The biaxial strain in the (0001) plane at which the strain normal to the plane of Sr2CaO3 (P-3m1) reaches −0.889 %, within 0.200 %, was sought by calculations at the SevenNet-0 level with SevenNet. For this search, computations are limited to the settings -2.4, -1.2, +1.2 and +2.4 %.

The starting point was −1.2 %, for which 0.755 % was found. A value that is too high has been obtained up to this point. Since a crystal that is stretched in a plane usually gets thinner across it, the setting +2.4 % is selected next, and the result is −1.532 %. A straight line through the last two runs reaches the target at about +1.4 %. The nearest available setting, +1.2 %, was used next and gave −0.764 %. This lies within the tolerance, and the search is ended.

The following table lists every run in the sequence in which it was carried out.

| strain (%) | normal strain (%) |
|---|---|
| −1.2 | 0.755 |
| 2.4 | −1.532 |
| 1.2 | −0.764 |